### Searching among crystals that contain silicon for a target band gap

Which of these 10 crystals that contain silicon has a band gap of 2.530 eV, within 0.100 eV? To answer that, the candidates were calculated one at a time with RPBE in SIESTA. Before these calculations, the structures were relaxed with PBEsol, which is a different method from the one used for the values here. What we did know from the start is the mean atomic mass of each crystal:

| candidate | structure | mean atomic mass (u) |
|---|---|---|
| ZrSiC2 | P3m1 | 35.8 |
| Si11Sn | Cm | 35.6 |
| LaYRu6Si4 | P6/mmm | 78.9 |
| NiPtSiGe | Pmn2_1 | 88.6 |
| Sc2ZnSiO6 | P-6m2 | 27.9 |
| ZrSi | NiAs type | 59.7 |
| La2CuAgSi2 | P-6m2 | 84.2 |
| PtIrSiGe | P2_1/m | 122.0 |
| CdSi2GeO7 | C2 | 32.1 |
| SnSiO4 | P2_1 | 35.1 |

The choice is guided by earlier results for crystals that contain silicon: in those, a higher mean atomic mass mostly came with a smaller band gap.

1. I started with CdSi2GeO7, which gives 3.238 eV.
2. The result is above the target. I therefore moved to a crystal with a higher mean atomic mass, namely ZrSi (59.7 u), which gives 0.000 eV.
3. The last two results, joined by a straight line, reach the target at a mean atomic mass near 38.1 u. ZrSiC2 is the nearest remaining candidate, at 35.8 u, and comes out at 0.672 eV.
4. Too low, so the next choice is a crystal whose mean atomic mass is lower. That is SnSiO4, at 35.1 u, and it comes out at 2.539 eV.

This crystal is the answer, since its result is within the tolerance of the target.